The question is which of 11 films that contain indium has an electron affinity of 3.55 eV, within 0.06 eV. The electron affinity is calculated for one candidate at a time with PBEsol in VASP. The candidates and their band gaps, as obtained in earlier calculations, are as follows:

```
candidate        crystal structure    film  band gap (eV)
AlIn2Sb2As(010)               Imm2   6.6 Å           0.18
Ga3In2As5(100)               I-4m2   4.1 Å           1.14
NaInSe2(11-20)                R-3m   7.9 Å           1.81
CaAlInO4(11-20)                R3m   6.8 Å           2.13
AlGa2InP4(010)                  Cm   7.8 Å           1.66
In2SbP(11-20)                  R3m   8.8 Å           0.91
GaInP2(110)                 Pmn2_1  10.7 Å           1.17
In2Ag3BiO6(010)               C2/m   5.1 Å           1.13
ScInO3(11-20)             P6_3/mmc   6.9 Å           2.02
Sc4InN5(110)                I4/mmm   4.5 Å           1.08
TaInSe2S2(001)              P2_1/c   6.3 Å           0.83
```

Since earlier results for films that contain indium show that a larger band gap mostly comes with a smaller electron affinity, that relation is used to decide which candidate to try.

The search begins with In2SbP(11-20), for which the electron affinity is 3.95 eV.

As the result lies above the target, the search continues with GaInP2(110), where the band gap is larger at 1.17 eV, and obtains 3.54 eV.

This crystal fits the requirement, so no further candidates need to be checked.